For HfTiTe2Se2 (P3m1), we look for the biaxial strain in the (0001) plane at which the density comes to 6.900 g/cm³, within 0.008 g/cm³. Each run is a calculation with r2SCAN+D3(BJ) in VASP. Calculations are available only at the following settings: -1.5, -1, -0.5 and 0 %.

A first run at 0 % yields 6.747 g/cm³. The value so far is too low. Since stretching a crystal usually lowers its density, the next setting should lie on the side this indicates, so we try -1 %. It gives 6.850 g/cm³.

A linear estimate from the last two runs puts the target at about -1.49 %. The nearest setting we can use is -1.5 %, and it gives 6.901 g/cm³. That is close enough to 6.900 g/cm³, and the search stops after three runs.